We determine at what biaxial strain in the (0001) plane the density of MnFe2Ni9 (P-3m1) comes to 8.40 g/cm³ within a tolerance of 0.03 g/cm³. The calculations are carried out with PBE in VASP. Only the settings 0, +1.5, +3 and +4.5 % are admissible in the runs, which means that the search proceeds over these values alone.

The first run, at 0 %, gives 8.58 g/cm³. As the current result is too high and stretching a crystal usually lowers its density, the search continues on the side this indicates, with +3 %. That run gives 8.23 g/cm³. The linear estimate from the last two runs places the target at roughly +1.5 %, so the next run is made at +1.5 %, the nearest setting available. It gives 8.40 g/cm³. This lies within the tolerance around the target of 8.40 g/cm³, so the search ends here after three runs.